Search among crystals that contain zirconium for a specified formation energy

Target: a formation energy of −1.43 eV/atom, within 0.10 eV/atom, among 14 crystals that contain zirconium. Each candidate is calculated in turn with PBEsol in Quantum ESPRESSO 7.5.

Already available for all candidates is the mean atomic mass, shown below.

| candidate | structure | mean atomic mass (u) |
|---|---|---|
| ZrTe | zinc blende | 109.4 |
| ZrTiSi2 | Pmmn | 48.8 |
| ZrTiC | R3m | 50.4 |
| CaSc2ZrO6 | P2_1/c | 31.7 |
| ZrTi5N6 | C2/m | 34.6 |
| Zr2SeC | R-3m | 68.4 |
| Sr2ZrNbO6 | Pmm2 | 45.5 |
| ZrHfTi2O8 | Amm2 | 41.1 |
| Zr2HfNbN4 | P-6m2 | 63.7 |
| Cs3Zr3CuAu2N6 | C222 | 80.9 |
| ZrNiSi2 | P4/mmm | 51.5 |
| BaZrHfPbO6 | Pmmm | 71.0 |
| Zr3Nb3SnSb | R3 | 99.1 |
| Zr2P2S | P6_3/mmc | 55.3 |

For crystals that contain zirconium, earlier results link a higher mean atomic mass to a higher formation energy in most cases. The choice of candidates follows that trend.

1. The first candidate is Cs3Zr3CuAu2N6, and its formation energy comes out as −0.46 eV/atom.
2. Next, Zr2HfNbN4, picked for its lower mean atomic mass of 63.7 u because the last value was too high. It returns −1.76 eV/atom.
3. Linear estimate from the last two results: a mean atomic mass of about 68.1 u. The closest candidate left is Zr2SeC, at 68.4 u, which yields −1.25 eV/atom.

After three runs, the search ends without a candidate. The guiding rule and the data collected place the required mean atomic mass between 63.7 u and 68.4 u, and no remaining untried candidate lies there. Closest result: Zr2SeC, with −1.25 eV/atom.